Candidates are 12 crystals that contain oxygen. Want band gap at 2.88 eV, within 0.10 eV. rSCAN in VASP 6.6.1, one at a time. Note on geometry. Relaxed earlier with PBE+D3(BJ), a different method.

Known mean atomic mass for each candidate:

\begin{tabular}{lr}
\hline
candidate & mean atomic mass (u) \\
\hline
AuHg3O2 (Pmma) & 138.5 \\
BPO4 (I222) & 17.6 \\
Al2CdSiO6 (P-3m1) & 29.0 \\
MgSnO2 (P4mm) & 43.8 \\
Sb3AsO6 (P2\_1) & 53.6 \\
CdSn3O4 (Amm2) & 66.6 \\
ZnSn3O4 (Amm2) & 60.7 \\
Sb2O3 (P2\_1/c) & 58.3 \\
SnO (Pmn2\_1) & 67.4 \\
Sb3As5O12 (P1) & 46.6 \\
ZrMo2O8 (P-3m1) & 37.4 \\
WMoS2O2 (P-6m2) & 62.7 \\
\hline
\end{tabular}

Earlier results on crystals that contain oxygen: as the mean atomic mass rises, the band gap mostly falls. A higher mean atomic mass usually means a smaller band gap. This guides which candidate to try. Run 1 is BPO4. Its band gap comes out at 6.63 eV. Too high. Next comes SnO, whose mean atomic mass is higher at 67.4 u. Its result is 1.58 eV. Linear estimate: mean atomic mass near 54.6 u. Nearest remaining candidate is Sb3AsO6, at 53.6 u. Got 3.27 eV. From the last two results, a straight line points to a mean atomic mass of about 56.8 u. Ran Sb2O3 (58.3 u): 2.86 eV. The crystal we looked for is found. The search ends.